Search among crystals that contain tungsten for a given density

Out of 13 crystals that contain tungsten, I want one whose density comes to 6.3 g/cm³ within 0.2 g/cm³. The calculations use PBE in VASP, and I do them for one candidate at a time.

The table below gives the known mean atomic mass of each candidate.

```
candidate         structure  mean atomic mass (u)
TiWN2                 P-6m2                 64.93
Sc3W                  Pm-3n                 79.68
Nb3W              ReO3 type                115.64
WGeCl3     cubic perovskite                 72.56
HfWSi3                P-4m2                 89.32
Al3WB2               P4/mmm                 47.73
W2MoGe6              I4/mmm                 99.93
SrW2                  P-3m1                151.77
ZrWSi                  I4mm                101.05
WSi5                 P6/mmm                 54.04
HfW2Te2                P4mm                160.27
WSn                    Cmcm                151.28
WC3                    P6mm                 54.97
```

My choice follows a trend from earlier results for crystals that contain tungsten: a higher mean atomic mass mostly means a higher density. Starting with HfWSi3, I obtain a density of 7.6 g/cm³. Since the result is above the target, I picked a crystal with a lower mean atomic mass: WGeCl3, at 72.56 u. It gives 4.9 g/cm³. Linear estimate from the last two results: a mean atomic mass of about 81.25 u. Nearest remaining candidate: Sc3W, with 79.68 u. Result: 6.3 g/cm³. That is within tolerance of the target, so this is the crystal the search was for.